Candidates come from a set of 12 crystals that contain strontium, and PBEsol calculations in VASP 6.6.1 give the minimum direct gap of each in turn until one reaches 1.8 eV, within 0.1 eV. Earlier calculations provide the following values of the formation energy for the candidates.

| candidate | formation energy (eV/atom) |
|---|---|
| SrAl2B2O7 (R32) | -2.909 |
| Sr2TiPbO6 (I4/m) | -2.518 |
| Sr2SnO4 (Cmce) | -2.507 |
| BaSr2Sn3O9 (P-3m1) | -2.317 |
| SrSn2PbO6 (P-6m2) | -1.607 |
| SrHfAl2O6 (Imm2) | -3.192 |
| Sr2CuBrO2 (R-3m) | -2.154 |
| BaSrLi2H6 (P4/mmm) | -0.565 |
| Sr3Hf2PbO9 (P-3m1) | -2.888 |
| SrCaHf2O6 (Fm-3m) | -3.411 |
| SrLi4Se2Cl2 (P4/mmm) | -1.534 |
| KSr2AsBr2 (P-6m2) | -1.617 |

Earlier results for crystals that contain strontium show that those with a higher formation energy mostly have a smaller minimum direct gap. This guides the choice of the next candidate.

First, we calculate SrAl2B2O7 and obtain 4.7 eV. Since the value is too high, the next choice is BaSrLi2H6, with a higher formation energy of -0.565 eV/atom. The calculation returns 1.7 eV. This crystal matches the target of 1.8 eV, so no further candidate is needed.